**Finding the pressure that gives TiAlW (P-6m2) a desired lattice parameter a**

The question addressed here is at which pressure the lattice parameter a of TiAlW (P-6m2) reaches 4.4513 Å, within 0.0030 Å, and it is answered by PBEsol calculations in the unnamed plane-wave code. Calculations are available only at 0, 2.5, 5 and 7.5 GPa, so the answer can be given only in terms of these settings.

A first calculation at 0 GPa gives a value of 4.4949 Å. It is established that pressure usually shortens the lattice parameters. As the value found up to this point is too high, the search continued at 2.5 GPa, where the calculation gave 4.4737 Å. A linear estimate from the two latest runs gives about 5.1 GPa for the target, and the nearest available setting, 5 GPa, produces 4.4532 Å. Since this agrees with the target of 4.4513 Å within the tolerance, no further runs are needed.